Matching a target minimum optical phonon frequency within a set of crystals of space group P3m1 that contain sulfur

The task is to find, among 9 crystals of space group P3m1 that contain sulfur, a crystal with a minimum optical phonon frequency of 20.27 cm⁻¹ within 1.00 cm⁻¹. We calculate one candidate after another with PBE, using VASP. The table below lists the bulk modulus for each candidate, taken from earlier calculations.

```
candidate	bulk modulus (GPa)
Zn5CdSe2S4	62.17
Cd2SnSeS2	29.36
MgZn3Te2S2	50.22
Zn3SeS2	64.64
Cd2Hg2TeS3	45.26
ZnCd2HgS4	55.10
CaTiSO2	112.44
Zn2Be2SeS3	73.95
MgHgS2	52.75
```

For crystals of space group P3m1 that contain sulfur, earlier results link a higher bulk modulus to a higher minimum optical phonon frequency in most cases, and this guides the choice. We start with Zn2Be2SeS3, whose minimum optical phonon frequency comes out at 51.23 cm⁻¹. Since the last value is too high, the next candidate is ZnCd2HgS4, with a lower bulk modulus of 55.10 GPa. We obtain 27.19 cm⁻¹. A linear estimate from the last two results points to a bulk modulus of about 49.67 GPa. MgZn3Te2S2 comes closest among those left, with 50.22 GPa, and gives 33.49 cm⁻¹. Against the rule of thumb, MgZn3Te2S2 takes us further from the target. The bulk modulus alone does not decide the outcome, and we go on. Because the result is too high, we move to a lower bulk modulus and choose Cd2Hg2TeS3 (45.26 GPa). Its result is 20.74 cm⁻¹. Cd2Hg2TeS3 meets the target with 20.74 cm⁻¹, after four runs.